The task is to find which of 9 crystals of space group Cm has a density of 5.13 g/cm³, within 0.09 g/cm³. We calculate the density for one candidate at a time with PET-OMat-S in UPET 0.3.1. For every candidate, the mean atomic mass is known beforehand and listed here.

| candidate | mean atomic mass (u) |
|---|---|
| Al2In6PN7 | 54.5 |
| GaB5As6 | 47.8 |
| GaIn3N4 | 58.8 |
| HfSnO4 | 60.2 |
| MgZnCd4Te6 | 108.7 |
| Al4AsP3 | 34.5 |
| ScAl2GaInN5 | 35.3 |
| Al5Ga3N8 | 28.5 |
| GaIn3As2P2 | 78.2 |

Earlier results for crystals of space group Cm show that those with a higher mean atomic mass mostly have a higher density. We use this to guide the choice.

1. For ScAl2GaInN5, the first crystal we try, the result is 4.66 g/cm³.
2. Too low. We pick GaB5As6, whose mean atomic mass is higher at 47.8 u, and obtain 5.14 g/cm³.

This is the one we were looking for, found after two runs.